Finding the strain along [100] under uniaxial stress that gives Ti2Ni2Si3Ge (Pm) its target mean nearest-neighbour distance

The question for Ti2Ni2Si3Ge (Pm) is at which strain along [100] under uniaxial stress its mean nearest-neighbour distance reaches 2.429 Å, within 0.001 Å. We answer it with PBE calculations in VASP 6.6.1. Keep in mind that the calculations can only be done at -2, -1, 0, +1 and +2 %.

Our first run is at 0 %. It comes out at 2.417 Å. So far the result is too low. We know that stretching a crystal usually moves its atoms apart, so that points to +2 % as the next setting. It gives 2.430 Å. That is inside the tolerance, so the search stops here after two runs.